The goal is a volume per atom of 15.93 Å³, within 0.80 Å³, among 11 crystals of space group I4/mmm. Each candidate is calculated in turn, using PBE in VASP. Below, every candidate appears with its known mean atomic mass.

<table>
<tr><th>candidate</th><th>mean atomic mass (u)</th></tr>
<tr><td>BaCaAs</td><td>84</td></tr>
<tr><td>Ti2V2Al7Pt4</td><td>78</td></tr>
<tr><td>ZrMn4Al8</td><td>41</td></tr>
<tr><td>ErV4Cr4Fe4</td><td>62</td></tr>
<tr><td>Tb2Al10Co</td><td>50</td></tr>
<tr><td>CsK3I2Br2</td><td>83</td></tr>
<tr><td>Sr3Mo2O7</td><td>47</td></tr>
<tr><td>Ni2Cu</td><td>60</td></tr>
<tr><td>La2NiO4</td><td>57</td></tr>
<tr><td>Er4V4In7</td><td>112</td></tr>
<tr><td>TmFe2Ge2</td><td>85</td></tr>
</table>

The choice is guided by earlier results for crystals of space group I4/mmm: where the mean atomic mass is higher, the volume per atom is mostly larger as well.

The first candidate is Ni2Cu, with a volume per atom of 11.22 Å³.

The value lies below the target. Next is ErV4Cr4Fe4, whose mean atomic mass of 62 u is higher, and it gives 13.05 Å³.

Below target, so we choose a higher mean atomic mass. CsK3I2Br2 (83 u) gives 46.69 Å³.

The value lies above the target. Next is Ti2V2Al7Pt4, whose mean atomic mass of 78 u is lower, and it gives 16.02 Å³.

The search is therefore over: this crystal meets 15.93 Å³.